### Searching crystals that contain tin for a target minimum direct gap

Aim of this experiment: find, among 15 crystals that contain tin, one with a minimum direct gap of 1.50 eV (tolerance 0.04 eV). Method: rev-vdW-DF2 in CP2K, one candidate after the other. The calculations used structures that had first been relaxed with PBE+D3(BJ). For every candidate, the mean atomic mass is known beforehand. It is given in the following table.

```
candidate  structure  mean atomic mass (u)
PtSnS4          P2/m                    74
GeSnSe2S2         Pm                    69
PtSnSe2S2         Pm                    89
Sn3Se5S         P3m1                    87
PtSnS4          C2/m                    74
ZrHfSn2S8         Pm                    64
CaZnSn2O4       P4mm                    51
Sn3Se4S2       P-3m1                    82
Pt2SnSe6        C2/m                   109
ZrHfSnSe6       P3m1                    96
HfSn3SeS7       P3m1                    70
ZnCdSn2O4       P4mm                    60
ZrSnSe2S2      P-3m1                    72
ZnSnSe2          R3m                    86
PtSnSe2S2       C2/m                    89
```

For crystals that contain tin, earlier results indicate that the minimum direct gap is mostly smaller when the mean atomic mass is higher. The next candidate is chosen with this in mind.

The first candidate is ZrHfSn2S8. Its minimum direct gap comes out as 1.12 eV.

The result is below the target. We therefore choose a candidate with a lower mean atomic mass, namely CaZnSn2O4 (51 u), and obtain 1.79 eV.

Joining the two latest results by a straight line, we expect the target near a mean atomic mass of 57 u. We take ZnCdSn2O4, whose mean atomic mass of 60 u is nearest, and obtain 1.36 eV.

At this point the protocol stops. The rule we followed, together with the results collected so far, places the mean atomic mass of the wanted crystal between 51 u and 60 u. No candidate that remains untried has a mean atomic mass in that interval. The nearest value we obtained was 1.36 eV, for ZnCdSn2O4.